## Screening crystals that contain tin by minimum direct gap

We look for a crystal among 12 crystals that contain tin with a minimum direct gap of 2.8 eV. A deviation of up to 0.2 eV is accepted. Each candidate is calculated separately with the unnamed code at the r2SCAN+D3(BJ)-ATM level. Known values of mean atomic mass for the candidates:

```
candidate   structure  mean atomic mass (u)
ZnSnAsP           R3m                    72
Sr2HfSnO6       Fm-3m                    57
Ba3Ti2SnO9     P4/mmm                    51
Si3SnO8          Cmmm                    28
MgCdSn2P4         I-4                    62
BaSnP2O8         C2/m                    37
SnS2        CdI2 type                    61
SnSe2       CdI2 type                    92
Sr2TiSnO6        Pmm2                    44
ZrSn3S8          R-3m                    59
SnS2           P6_3mc                    61
Si2GeSnO8          Pm                    31
```

Among crystals that contain tin, a higher mean atomic mass mostly goes with a smaller minimum direct gap. This comes from earlier results. It helps us pick the next candidate.

First up is ZnSnAsP, with a minimum direct gap of 0.3 eV.

The result is below the target. The next candidate should have a lower mean atomic mass. We take BaSnP2O8, whose mean atomic mass is 37 u, and get 5.0 eV.

A straight line through the last two results puts the target at a mean atomic mass of about 53 u. Of the remaining candidates, Ba3Ti2SnO9 comes nearest (51 u). It gives 2.4 eV.

A linear estimate from the last two points suggests a mean atomic mass near 49 u. The closest remaining crystal is Sr2TiSnO6, at 44 u. The result is 3.2 eV.

Result: no match found. The search rule and the data so far put the mean atomic mass of the wanted crystal between 44 u and 51 u. Every remaining candidate falls outside that range. Closest result: Ba3Ti2SnO9, 2.4 eV.